Tuning the volume per atom of CsGeI2Br (Pmmm) by pressure

This exercise finds the pressure giving CsGeI2Br (Pmmm) a volume per atom of 37.6 Å³, within 0.3 Å³. All runs are PBE calculations in GPAW 26.7.0. The choice of settings is limited to 0, 0.5, 1 and 2 GPa.

We start at 0 GPa and obtain 40.6 Å³. So far the result is too high. We know that pressure lowers the volume per atom. This points to 1 GPa as the next setting, which gives 38.5 Å³. The step helped but was too small. At 2 GPa the result is 36.9 Å³. No available setting meets the target of 37.6 Å³. It lies between the results for the neighbouring settings 1 GPa and 2 GPa, but both miss the tolerance. The best of the two is 2 GPa, which gives 36.9 Å³. Linear interpolation places the target near 1.56 GPa.